Which of 13 crystals of space group P3m1 has a band gap of 0.96 eV, within 0.10 eV? The band gap is calculated with G0W0@LDA in ABINIT, one candidate at a time. Before these calculations, all structures had been relaxed with PBE. The known mean atomic mass of the candidates is as follows.

| candidate | mean atomic mass (u) |
|---|---|
| YScAlN3 | 33.8 |
| YScGaN3 | 40.9 |
| Si5Ge | 35.5 |
| LiCuCl2 | 35.3 |
| Al2InAs3 | 65.6 |
| ZnCdTe2 | 108.2 |
| Al2SbAs | 62.7 |
| LiAuCl2 | 68.7 |
| YScInN3 | 48.5 |
| Al2GaN3 | 27.6 |
| SiGe2 | 57.8 |
| ZrCdSeC | 73.7 |
| ScAlN2 | 25.0 |

Since earlier results for crystals of space group P3m1 mostly pair a higher mean atomic mass with a smaller band gap, the candidates are chosen accordingly.

1. The first candidate is YScAlN3, with a band gap of 1.24 eV.
2. This is too high, so a crystal with a higher mean atomic mass is next: Si5Ge, with a mean atomic mass of 35.5 u. It gives 1.03 eV.

This result lies within the tolerance, so this crystal is the one looked for.